At which strain along [001] under uniaxial stress does the density of Sc4CoIr7 (C2/m) reach 13.28 g/cm³, within 0.01 g/cm³? We answer this with MACE-MPA-0 calculations in MACE. The accessible settings are restricted to 0, +0.8, +1.6 and +2.4 %.

Starting at 0 % gives 13.36 g/cm³. With the value too high, the next step follows from physics: stretching a crystal usually lowers its density. Hence +0.8 %, giving 13.32 g/cm³. Linear estimation puts the target at about +1.60 %. The nearest setting available is +1.6 %, giving 13.28 g/cm³. This meets the target of 13.28 g/cm³ within tolerance, ending the search after three runs.